The aim here is to find the biaxial strain in the (100) plane at which ZnCdTeSe (Pmm2) has a mean nearest-neighbour distance of 2.588 Å, give or take 0.001 Å. Each run uses PBE in GPAW 26.7.0. The available settings are limited to -2.4, -1.6, -0.8 and 0 %.

The search opens with a run at 0 %. The result is 2.607 Å. The value so far is too high. Since stretching a crystal usually moves its atoms apart, the next run uses -0.8 %, which gives 2.600 Å.

Drawing a straight line through the last two results puts the target near -2.17 %. We run the nearest available setting, -2.4 %, and get 2.588 Å. This is close enough to 2.588 Å, and the search ends.